We have been determining, by calculation with r2SCAN+D4 in the unnamed plane-wave code, which share of Li replaced by Na gives LiF (rock salt) a lattice parameter a of 4.188 Å to within 0.030 Å. Only the settings 0, 25, 75 and 100 % were available for runs, and no values between them have been computed.

The first run, at 100 %, gave 4.586 Å. Since the first result was too high and had come from a setting at the edge of the range, every remaining candidate lay on a single side of it. The search moved to 75 %, and this run gave 4.480 Å.

From a linear estimate based on the last two runs we expected the target at about 6 %, so we ran at 0 %, the closest setting available, and obtained 3.980 Å. A straight line through the last two runs reaches the target at about 31 %. The nearest available setting is 25 %, and the run there gave 4.195 Å. Since this is within the tolerance, the search was complete.